### Matching a target volume per atom within crystals of three elements

The question here is which of 10 crystals of three elements has a volume per atom of 24.4 Å³, within 0.5 Å³. We calculate the volume per atom for one candidate at a time with r2SCAN in VASP.

The mean atomic mass is already known for every candidate, as listed below.

```
candidate  structure  mean atomic mass (u)
Y3InC          Pm-3m                  78.7
IrRuSi2       P4/mmm                  87.4
Sc2Hf2O7       Fd-3m                  50.8
Sc5Al3N8        R-3m                  26.1
AlGa7N8           Cm                  39.2
Ni2AuSn      Heusler                 108.3
HfSiC2            Pm                  57.6
Hg2TeS          R-3m                 140.2
HfSnO4          R-3m                  60.2
WSnO5             C2                  54.6
```

In earlier results for crystals of three elements, the crystals with a larger volume per atom were mostly the ones with a higher mean atomic mass, so we use the mean atomic mass to guide the search. First up is Sc2Hf2O7, with a volume per atom of 11.9 Å³. That is too low. The next candidate, Hg2TeS, has a higher mean atomic mass (140.2 u) and gives 24.7 Å³. So this crystal matches within the tolerance, and the search stops here.